The study seeks the biaxial strain in the (0001) plane at which Si9Ge2C (P3m1) has a mean nearest-neighbour distance of 2.2738 Å, within 0.0020 Å. We run PBE+D3 in CP2K 2026.2 to find it. Runs are available at -0.8, 0, +0.8 and +1.6 % and at no other setting.

The search begins at 0 %, which gives 2.2604 Å. It is known that stretching a crystal usually moves its atoms apart. As the present result is too low, the search continues with +0.8 % and finds 2.2702 Å. The value moves toward the target without reaching it, so the next run goes further, to +1.6 %, and yields 2.2797 Å. The search ends without a suitable setting. The target of 2.2738 Å lies between the results for +0.8 % and +1.6 %, which are neighbours, but neither falls within the tolerance. The closest is +0.8 %, with 2.2702 Å, and a straight line between the two results reaches the target at about +1.10 %.